Exercise: at which share of As replaced by Sb does the heat capacity at 300 K of BAs (zinc blende) reach 18.73 J/(K·mol of atoms), within 0.07 J/(K·mol of atoms)? Calculations with PET-OMAD-S in UPET 0.3.1 answer this. Only the settings 0, 33.3, 66.7, 83.3 and 100 % can be used for runs.

Run 1, at 66.7 %, gives 18.51 J/(K·mol of atoms). One run below the target fixes no direction, so a second is made at 0 %, giving 17.41 J/(K·mol of atoms). Drawing a straight line through the last two points puts the target near 80 %. We run the nearest setting, 83.3 %, and get 18.74 J/(K·mol of atoms). Close enough to 18.73 J/(K·mol of atoms), within the tolerance. Done.